The question addressed here is the strain along [100] under uniaxial stress needed for the mean nearest-neighbour distance of Zn6TeS5 (Cm) to reach 2.3860 Å within 0.0009 Å. It is answered by PBE calculations run in VASP. Calculations are available only at -2, -1, 0, +1 and +2 %.

The first run, at +1 %, gives 2.3821 Å.

It is known that stretching a crystal usually moves its atoms apart. Given a result that is too low, the search continued with +2 %, which gave 2.3856 Å.

This satisfies the tolerance around the target 2.3860 Å, and the search concludes after two runs.